A crystal with a set maximum zone-centre phonon frequency without LO shift among crystals that contain indium

Which of 12 crystals that contain indium has a maximum zone-centre phonon frequency without LO shift of 355 cm⁻¹, within 10 cm⁻¹? Maximum zone-centre phonon frequency without LO shift is calculated one candidate at a time with PET-MAD-S 1.6 in UPET 0.3.1. Mean atomic mass, already known, for each candidate:

```
candidate,mean atomic mass (u)
Li3In2Bi2 (C2/m),95.5
In7As3P4 (Cm),82.3
In4SbAs2P (P3m1),95.2
InBAsP (P-4m2),57.9
GaInBiSb (R3m),128.8
GaIn5SbP5 (Pmm2),76.7
ScAl4InN6 (P3m1),29.3
AlIn2AsN2 (Imm2),59.9
AlIn2As2N (Imm2),70.1
Ga2InSbN2 (P3m1),67.3
GaIn5P6 (P3m1),69.1
In5AuS8 (F-43m),73.4
```

For crystals that contain indium, earlier results link a higher mean atomic mass mostly to a lower maximum zone-centre phonon frequency without LO shift, which guides the next choice.

The first candidate, In7As3P4, gives 323 cm⁻¹. The result is too low, so GaIn5SbP5 follows, its mean atomic mass lower at 76.7 u. Result 338 cm⁻¹. That is too low, so the next candidate has a lower mean atomic mass: In5AuS8, with 73.4 u. It gives 361 cm⁻¹. This crystal lies within tolerance of the target, and the search is complete.